# Screening films that contain nitrogen for a target minimum direct gap

Which of 9 films that contain nitrogen has a minimum direct gap of 1.96 eV, within 0.10 eV? The minimum direct gap is calculated for one candidate at a time with PBEsol in Quantum ESPRESSO.

Listed below is the mean nearest-neighbour distance for each candidate, as found in earlier calculations.

| candidate | crystal structure | film | mean nearest-neighbour distance (Å) |
|---|---|---|---|
| BN(11-20) | wurtzite | 8.9 Å | 1.507 |
| Al2GaInN4(010) | Cm | 6.4 Å | 1.874 |
| Li4NCl(11-20) | R-3m | 7.2 Å | 2.005 |
| Si2N2O(010) | Cmc2_1 | 8.3 Å | 1.649 |
| MgTiIn2N4(11-20) | P-6m2 | 5.3 Å | 2.007 |
| AlGaIn2N4(11-20) | R3m | 5.0 Å | 1.936 |
| YScInN3(110) | I4mm | 9.4 Å | 2.233 |
| Hf2N2O(001) | C2/c | 7.2 Å | 2.042 |
| GaIn2N3(11-20) | P3m1 | 3.4 Å | 1.937 |

Guiding the choice is a trend seen in earlier results for films that contain nitrogen: a larger mean nearest-neighbour distance mostly goes with a smaller minimum direct gap.

The search begins with BN(11-20), which gives 4.20 eV. With the value above the target, Al2GaInN4(010) is tried next for its larger mean nearest-neighbour distance of 1.874 Å. The result is 1.61 eV. For Si2N2O(010), chosen for its smaller mean nearest-neighbour distance of 1.649 Å after a result that was too low, the calculation gives 3.11 eV. In total, three runs were made. The results of those runs and the rule used to choose candidates suggest that the wanted crystal should have a mean nearest-neighbour distance from 1.649 Å to 1.874 Å. No candidate left untried lies in that range. The closest result was 1.61 eV, for Al2GaInN4(010).